### The maximum zone-centre phonon frequency without LO shift of crystals that contain silver and a search for a chosen value

The task is to pick, from 14 crystals that contain silver, one with a maximum zone-centre phonon frequency without LO shift of 374.28 cm⁻¹, allowing 20.00 cm⁻¹ either way. The maximum zone-centre phonon frequency without LO shift of each candidate is calculated with r2SCAN in VASP 6.6.1, one at a time. The table below gives the known mean atomic mass of each candidate.

\begin{tabular}{lr}
\hline
candidate & mean atomic mass (u) \\
\hline
AlAgSeS (R3m) & 61 \\
CdAg2SnTe4 (I-42m) & 120 \\
ZrAg (P4/nmm) & 100 \\
MgAgSb (half-Heusler) & 85 \\
AgNO2 (Imm2) & 38 \\
AlAg (WC type) & 67 \\
AgI (rock salt) & 117 \\
Ca2AgSb (Heusler) & 77 \\
AgAu2Pt (F-43m) & 174 \\
CrAgO2 (R-3m) & 48 \\
Ag2S (Pn-3m) & 83 \\
Ag3Pt (Cu3Au type) & 130 \\
InCu2Ag (F-43m) & 87 \\
InAgS2 (P3m1) & 72 \\
\hline
\end{tabular}

To choose among the candidates, we relied on a trend seen in earlier results for crystals that contain silver: a higher mean atomic mass mostly goes with a lower maximum zone-centre phonon frequency without LO shift. We start with Ag3Pt. Its maximum zone-centre phonon frequency without LO shift is 176.97 cm⁻¹. That is too low. The next candidate should have a lower mean atomic mass, so we choose ZrAg, with 100 u, and obtain 211.78 cm⁻¹. This is too low, so we next take a crystal with a lower mean atomic mass: Ag2S, whose mean atomic mass is 83 u. It gives 366.78 cm⁻¹. With this result the crystal meets the requirement, and the search stops.